**Searching among crystals that contain phosphorus for a given effective hole mass**

There are 13 crystals that contain phosphorus to choose from. We want one whose effective hole mass is 0.403 mₑ, within 0.010 mₑ, and we calculate one candidate at a time with vdW-DF-C09 in SIESTA.

Earlier calculations give the band gap of each candidate. The table below lists these values.

\begin{tabular}{lr}
\hline
candidate & band gap (eV) \\
\hline
Ga7InAs3P5 (Cm) & 0.882 \\
Ga6SbAsP4 (C222) & 0.712 \\
SrZn2P2 (P-3m1) & 0.864 \\
YAl3P4 (Cm) & 1.504 \\
GaBP2 (R3m) & 0.403 \\
YAl3PN3 (Cm) & 1.228 \\
Al6SbAsP4 (C222) & 1.129 \\
Al2CuPSe2 (I-4m2) & 1.028 \\
Al4Cu2AsPSe4 (C222) & 0.887 \\
Mg3P2 (P-3m1) & 1.173 \\
InBSbP (R3m) & 0.546 \\
Ga7As3P4 (R3m) & 0.866 \\
AlIn2AsP2 (I-4m2) & 0.912 \\
\hline
\end{tabular}

For crystals that contain phosphorus, earlier results suggest a pattern. Where the band gap is larger, the effective hole mass is mostly larger as well. We let this guide the search. The search opens with AlIn2AsP2, whose effective hole mass turns out to be 0.165 mₑ. Too low. To bring the value up, we move to a larger band gap. The next candidate is YAl3PN3 with 1.228 eV, and it gives 0.401 mₑ. This crystal meets the target of 0.403 mₑ. The search took two runs.